**Finding the strain along [0001] under uniaxial stress that gives TaNbN (P3m1) its target Fermi velocity**

Task for TaNbN (P3m1): tune the strain along [0001] under uniaxial stress until the Fermi velocity hits 6.091 ×10⁵ m/s, within 0.010 ×10⁵ m/s. All runs use PBE in SIESTA 5.4.2. The only settings we can calculate are -1, -0.5, 0, +0.5 and +1 %.

We begin with 0 %, which yields 6.224 ×10⁵ m/s. Above target, direction unknown. Second run at +0.5 %: 6.161 ×10⁵ m/s. Drawing a straight line through the last two points puts the target near +1.06 %. At +1 %, the nearest option, we obtain 6.096 ×10⁵ m/s. This is within the tolerance, so the search stops here.